At which biaxial strain in the (111) plane does the density of NaBr (rock salt) come to 3.063 g/cm³, within 0.005 g/cm³? I used PBE+SOC calculations in SIESTA to find out. I can only run the calculation at the following settings: -1.5, -0.75, 0, +0.75 and +1.5 %.

A first calculation at 0 % gives 3.114 g/cm³.

The current value is too high. From physics, stretching a crystal usually lowers its density. The next setting is therefore +1.5 %, and there the value is 3.064 g/cm³. I accepted this value, since it lies within the tolerance, and made no further runs.